Screening crystals that contain bismuth by their density

The task is to find, among 10 crystals that contain bismuth, one with a density of 6.66 g/cm³ (within 0.05 g/cm³). Candidates are calculated one by one using rev-vdW-DF2 in VASP. For guidance, here is the known mean atomic mass of each candidate.

| candidate | structure | mean atomic mass (u) |
|---|---|---|
| InGeBiS4 | R3m | 74.95 |
| GaInBiCl | P3m1 | 107.24 |
| CuBiS2 | P3m1 | 84.16 |
| Ge2BiAsTe5 | P3m1 | 118.57 |
| GeBiSb3Te7 | P3m1 | 128.34 |
| BiIO | P4/nmm | 117.29 |
| Bi3SbSe4S2 | Cm | 112.87 |
| MnBi2S4 | R-3m | 85.88 |
| CuBiSeCl2 | Cmcm | 84.48 |
| Bi2TeSeS | C2/m | 131.32 |

In earlier results for crystals that contain bismuth, the density was mostly higher where the mean atomic mass was higher. This helps decide which candidate to try.

1. We start with CuBiSeCl2 and get 6.09 g/cm³.
2. The result is too low. We move to GaInBiCl, whose mean atomic mass is higher at 107.24 u, and get 5.94 g/cm³.
3. The rule of thumb fails for GaInBiCl, whose result moved away from the target. The mean atomic mass is clearly not the whole story. Since the result is too low, we turn to GeBiSb3Te7, which has a higher mean atomic mass (128.34 u). It gives 6.65 g/cm³.

That matches 6.66 g/cm³ within the tolerance, so this is our crystal.